Using PET-OMat-S+D3(BJ) in UPET, I calculated the substitution energy for one candidate at a time, to find which of 9 lead-doped crystals reaches 1.060 eV within 0.070 eV. The table below lists the distance to the site's neighbours of each candidate, as known from earlier calculations.

| candidate | crystal structure | defect | mean distance to neighbours (Å) |
|---|---|---|---|
| BiSe | P-3m1 | Pb-doped, cell of 36 atoms | 3.0370 |
| Ga4InAs3P2 | R3m | Pb-doped, cell of 40 atoms | 2.6845 |
| GaIn3Se2S2 | P3m1 | Pb-doped, −3% biaxial strain in the (0001) plane, cell of 32 atoms | 3.0508 |
| BiSbBr6 | R3 | Pb-doped, cell of 32 atoms | 3.0138 |
| Ga2S3 | Cc | Pb-doped, cell of 30 atoms | 2.7105 |
| ScInSi2O7 | C2 | Pb-doped, cell of 44 atoms | 2.4261 |
| GaAlAs2 | P3m1 | Pb-doped, cell of 48 atoms | 2.7053 |
| Al2In3As3P2 | R3m | Pb-doped, cell of 30 atoms | 2.6770 |
| TiBr3 | – | Pb-doped, sheet, cell of 32 atoms | 2.9426 |

Earlier results for lead-doped crystals show that those with a larger distance to the site's neighbours mostly have a lower substitution energy. I used this to guide the choice of candidates. The first candidate was Pb-doped Ga2S3, for which the substitution energy came out as 2.078 eV. That is too high, so I took a crystal with a larger distance to the site's neighbours next: Pb-doped TiBr3, with a distance to the site's neighbours of 2.9426 Å. It gave 1.533 eV. The result being too high, the next candidate was Pb-doped GaIn3Se2S2, which has a larger distance to the site's neighbours (3.0508 Å). It gave 1.086 eV. This is the crystal sought. The search took three runs in total.